We want to find, among 10 crystals that contain indium, a crystal whose minimum optical phonon frequency is 85 cm⁻¹, allowing 1 cm⁻¹. The minimum optical phonon frequency is calculated for one candidate after another with LDA in CP2K.

Before choosing, we list the volume per atom of each candidate, which earlier calculations have already provided.

```json
[
  {"candidate": "In2BSb3 (I-4m2)", "volume per atom (Å³)": 27.739},
  {"candidate": "KInSe2 (I4/mcm)", "volume per atom (Å³)": 26.381},
  {"candidate": "Al2GaInN4 (P3m1)", "volume per atom (Å³)": 11.656},
  {"candidate": "In2PBr (Pmn2_1)", "volume per atom (Å³)": 28.110},
  {"candidate": "In2Ge2Te5 (P-3m1)", "volume per atom (Å³)": 27.954},
  {"candidate": "In2SbAs (P3m1)", "volume per atom (Å³)": 30.637},
  {"candidate": "GaIn2Sb2P (I-4m2)", "volume per atom (Å³)": 28.675},
  {"candidate": "In3BSb4 (P-43m)", "volume per atom (Å³)": 29.008},
  {"candidate": "InSe (P6_3/mmc)", "volume per atom (Å³)": 28.448},
  {"candidate": "In4C3 (R-3m)", "volume per atom (Å³)": 16.392}
]
```

For crystals that contain indium, earlier results suggest that where the volume per atom is larger, the minimum optical phonon frequency is mostly lower. That points us toward the next candidate. The first candidate is GaIn2Sb2P, and its minimum optical phonon frequency comes out as 44 cm⁻¹. The result falls short of the target. Next comes Al2GaInN4, with a smaller volume per atom of 11.656 Å³, and it gives 84 cm⁻¹. With this crystal the target of 85 cm⁻¹ is met, and the search ends after two runs.